We want to find, among 12 crystals of space group Amm2 that contain tellurium, one with a volume per atom of 29.9 Å³ (within 0.5 Å³). Each candidate is calculated in turn using r2SCAN in VASP. As a guide, the mean atomic mass of all candidates is listed here.

| candidate | mean atomic mass (u) |
|---|---|
| Sc2Zr4GaTe2 | 86.6 |
| ZnHg3Te4 | 147.2 |
| MgCd3Te4 | 109.0 |
| ZnCd3Te3Se | 108.0 |
| Cd4Te3Se | 113.9 |
| Hg4TeSeS2 | 134.1 |
| Sc4Zr2VTe2 | 74.3 |
| Cs3KTi2Ag4Te8 | 110.3 |
| Sc5ZrGaTe2 | 71.2 |
| ZnCd3TeSe3 | 95.9 |
| Cd4TeSeS2 | 90.0 |
| Li4TeSeO8 | 25.9 |

For crystals of space group Amm2 that contain tellurium, earlier results show that those with a higher mean atomic mass mostly have a larger volume per atom. That helps decide which candidate to try next.

The first candidate, Sc5ZrGaTe2, gives 22.5 Å³.

Too low, so the next choice is ZnCd3Te3Se, whose mean atomic mass is higher at 108.0 u. The result is 31.9 Å³.

Fitting a straight line to the last two results suggests a mean atomic mass of about 100.2 u. Among the remaining candidates, ZnCd3TeSe3 (95.9 u) is nearest, and it gives 28.8 Å³.

So the search stops here without a hit. From what we have computed and the rule we followed, the mean atomic mass of the wanted crystal should lie between 95.9 u and 108.0 u. None of the remaining untried candidates lies there, and the nearest value we found was 28.8 Å³, for ZnCd3TeSe3.